Problem: find the biaxial strain in its plane for which the calculated mean nearest-neighbour distance of Bi2TeSe2 (single layer) lies within 0.0010 Å of 2.9035 Å. Method: LDA, in VASP. Only the following settings are available for runs: -1.6, -0.8, 0, +0.8 and +1.6 %.

The first run, at 0 %, gives 2.9105 Å.

Here stretching a crystal usually moves its atoms apart. With the value so far too high, that places the next run at -1.6 %, and the result there is 2.8982 Å.

If the value changes linearly, the target lies at about -0.91 %. So we take -0.8 %, the nearest setting, and find 2.9042 Å.

That is within the tolerance, and the search is complete.